The aim is to find the uniaxial strain along z at which AgInTe2 (chalcopyrite) has a pressure of 0.4 GPa, within 0.1 GPa. The pressure is calculated with PBEsol in the unnamed code. The available settings are limited to -3, -2.25, -1.5 and -0.75 %.

At -2.25 %, the first run yields 1.1 GPa. It is known that stretching a crystal lowers the pressure in it. With the value so far too high, the search moves to -0.75 %, which yields 0.3 GPa. This meets the target of 0.4 GPa within the tolerance, and no further runs are needed.